This memo tracks a search through 14 films that contain indium for a surface energy of 1.6 J/m², within 0.1 J/m². Each candidate is run separately with r2SCAN in the unnamed plane-wave code.

Here is the mean nearest-neighbour distance of each candidate, taken from earlier calculations:

| candidate | crystal structure | film | mean nearest-neighbour distance (Å) |
|---|---|---|---|
| InN(110) | rock salt | 21.4 Å | 2.289 |
| In2TeSe(110) | P4/mmm | 15.3 Å | 2.935 |
| AlIn2BN4(100) | I-4 | 11.4 Å | 1.716 |
| ZnInAsSe(11-20) | R3m | 4.2 Å | 2.441 |
| CuInS2(11-20) | P6_3/mmc | 9.8 Å | 2.241 |
| V2In(110) | I4/mmm | 6.7 Å | 2.495 |
| ScInN2(11-20) | P3m1 | 8.9 Å | 2.074 |
| AlGaIn2P4(010) | Cm | 8.1 Å | 2.390 |
| LaInO(100) | P4/nmm | 8.1 Å | 2.537 |
| AlInCu2O4(11-20) | P-3m1 | 6.2 Å | 1.849 |
| In2CS(11-20) | R3m | 9.6 Å | 2.250 |
| InP(11-20) | wurtzite | 4.2 Å | 2.485 |
| InAs(10-10) | wurtzite | 3.7 Å | 2.599 |
| Al2GaIn2P5(11-20) | R3m | 8.0 Å | 2.374 |

The choice is guided by earlier results for films that contain indium, where a larger mean nearest-neighbour distance usually came with a lower surface energy.

1. First up is AlGaIn2P4(010), with a surface energy of 0.8 J/m².
2. Below target, so on to ScInN2(11-20), where the mean nearest-neighbour distance is smaller (2.074 Å). It gives 1.6 J/m².

The search is done, since this crystal is the match. Total: two runs.